Suppose we want the mean nearest-neighbour distance of LaYAl2O6 (I-42m) to be 1.9725 Å, within 0.0020 Å. At which strain along [001] under uniaxial stress does this happen? We find out through calculations with PBEsol, run in the unnamed plane-wave code. Only -4.5, -3, -1.5 and 0 % are available as settings for the runs, and any answer must be chosen from among them.

To get started, we calculate at 0 % and obtain 1.9931 Å. With a value that is too high, we can use what physics tells us to pick the next setting. In this case stretching a crystal usually moves its atoms apart, which points toward -1.5 %, and that setting gives 1.9822 Å.

If we draw a straight line through the two most recent results, it meets the target near -2.8 %. We therefore run at -3 %, the closest available setting, and get 1.9717 Å. That result is close enough to the target, 1.9725 Å, and the search ends after three runs.